### A target elastic constant C44 among crystals that contain tantalum

Calculations with PET-MAD-S 1.6 in UPET search 11 crystals that contain tantalum for an elastic constant C44 of 181.0 GPa, within 4.0 GPa. One candidate is calculated at a time. Earlier calculations provide the formation energy of all candidates. They are collected in the table below.

\begin{tabular}{lrr}
\hline
candidate & structure & formation energy (eV/atom) \\
\hline
Ta2W2MoN5 & P3m1 & -0.67 \\
TiTaNbC3 & I4mm & -0.86 \\
TaSi7C8 & R3m & -0.26 \\
TaV2 & cubic Laves & -0.12 \\
HfTa3C4 & Pm-3m & -0.83 \\
TaP & P-62m & -0.33 \\
ZrTaB2 & R-3m & -0.55 \\
TaW2N3 & P-6m2 & -0.54 \\
TaV2CN2 & P3m1 & -1.01 \\
TaNb3N4 & P-6m2 & -1.32 \\
Ta3V7C6 & P-62m & -0.33 \\
\hline
\end{tabular}

Earlier results for crystals that contain tantalum show that those with a higher formation energy mostly have a lower elastic constant C44. This trend guided the choice of candidates. TaSi7C8 is calculated first. Its elastic constant C44 comes out as 120.9 GPa. This is too low. A crystal with a lower formation energy is next. This is HfTa3C4, with a formation energy of -0.83 eV/atom. It gives 103.5 GPa. HfTa3C4 does not follow the rule of thumb. Its result lies further from the target. Other factors besides the formation energy play a part. The search continues. A candidate with a lower formation energy was needed because the result was too low. TaNb3N4, with -1.32 eV/atom, gave 179.0 GPa. This crystal is the one sought. The search needed three runs in total.